# Matching a wanted work function within films with (311) faces: a computational search

This search covers 13 films with (311) faces and targets a work function of 2.71 eV within 0.09 eV. The work function is calculated for each candidate in turn, with PBEsol in Quantum ESPRESSO 7.5.

Earlier calculations provide the following mean nearest-neighbour distances for the candidates.

```
candidate    crystal structure                     film  mean nearest-neighbour distance (Å)
La(311)                    fcc                   10.8 Å                                3.519
SrB6(311)                Pm-3m                    3.8 Å                                1.802
Sr9Ca2(311)                  –   8 Å, Ca at the surface                                3.879
Fe2Pd7(311)                  –  10 Å, Fe at the surface                                2.587
Cu2Pd7(311)                  –  10 Å, Cu at the surface                                2.608
Cs2Sr9(311)                  –   8 Å, Cs at the surface                                4.112
Cu(311)                    fcc                    9.7 Å                                2.466
Al2Pt(311)        antifluorite                   10.7 Å                                2.488
Al(311)                      –  11 Å, Al at the surface                                2.811
Sr(311)                      –   8 Å, Sr at the surface                                3.960
Al7Ag2(311)                  –  11 Å, Ag at the surface                                2.712
Sr9Pb2(311)                  –   8 Å, Pb at the surface                                3.460
Pd(311)                      –  10 Å, Pd at the surface                                2.687
```

Since earlier results for films with (311) faces mostly pair a larger mean nearest-neighbour distance with a smaller work function, we choose candidates accordingly.

Our first calculation, for SrB6(311), yields 3.84 eV. To bring the value down, the search moves to a larger mean nearest-neighbour distance and takes Cu2Pd7(311) (2.608 Å), which gives 4.90 eV. The result for Cu2Pd7(311) moved away from the target, against the rule of thumb, so the mean nearest-neighbour distance is not all that counts. We continue the search. To bring the value down, the search moves to a larger mean nearest-neighbour distance and takes Cs2Sr9(311) (4.112 Å), which gives 2.09 eV. The last two results point, on a straight line, to a mean nearest-neighbour distance of about 3.780 Å. The nearest remaining crystal is Sr9Ca2(311), with 3.879 Å, giving 2.65 eV. This crystal fits the search, and no further candidates need to be checked.